## Searching among films that contain tellurium for a chosen ionisation energy

Which of 11 films that contain tellurium has an ionisation energy of 4.79 eV, within 0.04 eV? To answer this, PBEsol calculations are run in SIESTA 5.4.2 on one candidate after another. The band gap of each candidate, known from earlier calculations, is listed in the table below.

```
candidate          crystal structure                     film  band gap (eV)
Ge2TeS(010)                       Cm                    4.0 Å            0.8
GePb4Te4Se(11-20)                R3m                    6.6 Å            0.5
Hg5Te3Se2(11-20)                 R3m                    4.5 Å            1.6
Cs2TeCl6(111)                  Fm-3m                   12.0 Å            2.5
ZnTe(110)                zinc blende                    6.4 Å            1.6
HfPtSn2Te8(110)                    –  11 Å, Hf at the surface            0.3
GeTe(001)                  rock salt                   10.7 Å            0.5
CdHgTeS(11-20)                  P3m1                    8.7 Å            1.2
Mg5Zn5Te6Se4(110)                  –  11 Å, Se at the surface            1.9
LiInTe2(11-20)                  P3m1                    4.5 Å            2.2
In2Te3(11-20)                   R-3m                    4.3 Å            1.0
```

The choice was guided by a trend seen in earlier results for films that contain tellurium, namely that a larger band gap mostly comes with a higher ionisation energy. The search begins with Cs2TeCl6(111), for which the calculation gives 6.18 eV. This is too high, so a crystal with a smaller band gap is tried next: GeTe(001), whose band gap is 0.5 eV. It gives 4.65 eV. A linear estimate from the two most recent results places the target near a band gap of 0.7 eV. Among the crystals left, Ge2TeS(010), with 0.8 eV, is closest and yields 4.81 eV. This value meets the target within the tolerance, so this crystal is the one being looked for.